The aim is to find the biaxial strain in the (0001) plane at which the band gap of InTe (P6_3/mmc) reaches 0.435 eV, to within 0.010 eV. The band gap is calculated with PBE+D3(BJ) in VASP. Calculations are available only at the following settings: -3.6, -2.4, -1.2 and 0 %.

The first run, at 0 %, gives 0.237 eV. The first run was made at a setting at one end of the range, and its value was too low, so only settings on one side remain. The next run therefore uses −1.2 %, which gives 0.302 eV. On a straight line through the two latest runs, the target falls at about −3.7 %. At −3.6 %, the nearest setting, the value is 0.434 eV. That is close enough to 0.435 eV, and no further runs are made. In total three runs were needed.

All of the runs mentioned so far are collected below, in the sequence in which they were made.

```
strain (%)  band gap (eV)
0                   0.237
−1.2                0.302
−3.6                0.434
```